HfRhGe (P-62m): finding the pressure that gives the wanted volume per atom

This entry records a search over pressure for HfRhGe (P-62m). The target is a volume per atom of 15.64 Å³, within 0.03 Å³, and each run is an r2SCAN calculation in VASP 6.6.1. The available runs cover 0, 2, 4, 6 and 8 GPa and nothing in between.

I start at 2 GPa and get 16.09 Å³. At this point the value was too high, and it is known that pressure lowers the volume per atom. Following that, I tried 6 GPa, which gave 15.78 Å³. A straight line through the last two runs reaches the target at about 7.8 GPa. The nearest setting available is 8 GPa, which gives 15.65 Å³. This lies close enough to the target of 15.64 Å³, and I stopped after three runs.